Selection from films that contain nickel on the basis of density of states near the Fermi level

This memo sets out a search among 13 films that contain nickel for a density of states near the Fermi level of 0.456 states/eV per atom within 0.020 states/eV per atom, calculating one candidate at a time with PBEsol in GPAW. The mean nearest-neighbour distance of each candidate is known from earlier calculations and is listed below.

| candidate | crystal structure | film | mean nearest-neighbour distance (Å) |
|---|---|---|---|
| NiIrGe2(010) | P2_1/m | 3.6 Å | 2.3515 |
| Fe3Ni(010) | Cmmm | 5.8 Å | 2.4130 |
| HfNiSi4(11-20) | R-3m | 5.5 Å | 2.3445 |
| CoNiSiGe(010) | Pmc2_1 | 11.6 Å | 2.2679 |
| Al3NiCu(11-20) | P3m1 | 4.1 Å | 2.4241 |
| Ni2SiGe(100) | Pmn2_1 | 10.1 Å | 2.2803 |
| NiTe2(10-10) | – | 10 Å, Te at the surface | 2.5012 |
| NiGe(100) | Pnma | 13.3 Å | 2.3367 |
| MnFeNiPd(110) | P4mm | 5.7 Å | 2.4680 |
| ZrNi(001) | Cmcm | 8.0 Å | 2.5396 |
| Fe2Ni3(001) | – | 9 Å, Fe at the surface | 2.4487 |
| NiSi(100) | Pnma | 10.3 Å | 2.2656 |
| NiAg2Sn(100) | P4/nmm | 6.3 Å | 2.6377 |

Past results for films that contain nickel suggest that a larger mean nearest-neighbour distance mostly means a higher density of states near the Fermi level, and this is used to guide the search.

1. The first calculation, for CoNiSiGe(010), yields 0.361 states/eV per atom.
2. The value falls short of the target. We therefore moved to Ni2SiGe(100), whose mean nearest-neighbour distance is larger at 2.2803 Å, and obtained 0.378 states/eV per atom.
3. This is below the target, so a crystal with a larger mean nearest-neighbour distance was chosen next: HfNiSi4(11-20), whose mean nearest-neighbour distance is 2.3445 Å. It gives 0.508 states/eV per atom.
4. The straight line through the two latest results meets the target at a mean nearest-neighbour distance of about 2.3188 Å. Among the remaining crystals NiGe(100), with 2.3367 Å, is closest, and its result is 0.460 states/eV per atom.

That identifies the crystal sought. The search is complete after four runs.